The target is a minimum direct gap of 1.46 eV, within 0.05 eV. There are 10 crystals of space group Cm that contain sulfur to choose from. Candidates are calculated one by one, using rev-vdW-DF2 in VASP 6.6.1. The structures came from an earlier relaxation. That relaxation used PBE+D3(BJ). The table below shows the known mean atomic mass of each candidate.

```
candidate,mean atomic mass (u)
Sb4Te3S3,97
GaIn3S4,68
WMo2Se3S3,79
WSeS,98
ZrHf3Se7S,101
Mo2SeS3,61
Ta2BiPS4O4,66
HfSn2SeS5,73
Ga3Se2S,67
WMo3S8,61
```

Earlier results cover crystals of space group Cm that contain sulfur. In them, the minimum direct gap is mostly smaller where the mean atomic mass is higher. This helps decide which candidate to try.

First comes HfSn2SeS5. Its result is 0.75 eV. Too low. The next candidate needs a lower mean atomic mass. That is Mo2SeS3, at 61 u. Its result is 1.46 eV. The search ends here. This crystal is the one sought.